We determine, through calculations with PBEsol in GPAW 26.7.0, the thickness of a film with (11-20) faces at which the density of states near the Fermi level of CoPd (WC type) equals 1.372 states/eV per atom within 0.004 states/eV per atom. Only the settings 4, 5.3, 6.6 and 7.9 Å were available for the calculations, and any answer must be drawn from them.

At 7.9 Å, the initial run gives 1.232 states/eV per atom.

With the first run at a limit of the range and its value too low, the search could move in one direction only. It turned next to 5.3 Å, and the result was 1.374 states/eV per atom.

This meets the target of 1.372 states/eV per atom within the tolerance, and the search stops.